**Selecting a crystal by density from a set of crystals that contain nitrogen**

We want to find, among 12 crystals that contain nitrogen, a crystal with a density of 6.597 g/cm³, allowing 0.100 g/cm³ either way. The density is calculated one candidate after another with SevenNet-l3i5+D3(BJ) in SevenNet.

For each candidate we already know the mean atomic mass, as shown in the following table.

```
candidate,structure,mean atomic mass (u)
AgCNO,P2_1/m,37.5
InN,zinc blende,64.4
Al3Ga2InN6,P31m,34.9
GaIn2N3,Cm,56.9
AlIn2N3,P3m1,49.8
Sr2TiBr2N2,I4/mmm,58.7
ScAl2InN4,Pm,33.7
ScGaIn2N4,R-3m,50.0
YScAl3N5,Imm2,28.5
ScAlN2,P-6m2,25.0
GaIn4N5,I-4,59.9
Hf2N2O,P2,80.2
```

The search is guided by a trend seen in earlier results for crystals that contain nitrogen. In these, the ones with a higher mean atomic mass mostly have a higher density as well. Beginning with ScAl2InN4, we find 4.513 g/cm³. Since the result is too low, we choose AlIn2N3, whose mean atomic mass of 49.8 u is higher. The calculation gives 5.925 g/cm³. The straight line through the two latest results meets the target at a mean atomic mass of about 57.5 u. Among the remaining crystals GaIn2N3, with 56.9 u, is closest, and its result is 6.612 g/cm³. This crystal is therefore the one we were looking for.